### Which strain along [111] under uniaxial stress gives ZrN (rock salt) the wanted density

Runs with PBEsol in Quantum ESPRESSO determine at which strain along [111] under uniaxial stress the density of ZrN (rock salt) equals 7.411 g/cm³, within 0.005 g/cm³. The search is limited to the settings 0, +1, +2 and +3 %.

The search begins at +2 %, with a result of 7.352 g/cm³.

The current result is too low, and stretching a crystal usually lowers its density. The next run therefore uses 0 % and yields 7.413 g/cm³.

The target of 7.411 g/cm³ is met within the tolerance, so no further run is needed.